**Selecting a crystal from crystals of space group P3m1 by its maximum zone-centre phonon frequency without LO shift**

The target is a maximum zone-centre phonon frequency without LO shift of 334 cm⁻¹, within 30 cm⁻¹, and the candidates are 12 crystals of space group P3m1. Calculations with PET-MAD-S 1.6 in UPET are run for one candidate after another.

For each candidate, the bulk modulus is already known from previous calculations and is listed below.

| candidate | bulk modulus (GPa) |
|---|---|
| ZnSiN2 | 185 |
| HfSi2C3 | 183 |
| TiNb2MoN4 | 252 |
| TiAl2Cu | 95 |
| WMoC | 289 |
| Ga5InP6 | 75 |
| Cd2AsCl | 32 |
| WMoSiC | 261 |
| Ti3Al2RuN2 | 143 |
| Zr2TaSi3C6 | 182 |
| Zn6Se5S | 63 |
| NaPdPtSb | 80 |

Previous results for crystals of space group P3m1 point to a common trend, in which candidates with a higher bulk modulus mostly have a higher maximum zone-centre phonon frequency without LO shift. This trend is used to pick the next candidate.

1. The search begins with Zr2TaSi3C6, which gives 843 cm⁻¹.
2. Since the value is too high, a candidate with a lower bulk modulus is chosen next. This is Zn6Se5S, whose bulk modulus is 63 GPa, and its result is 315 cm⁻¹.

This value matches 334 cm⁻¹ within the tolerance, so this crystal is the one that was looked for.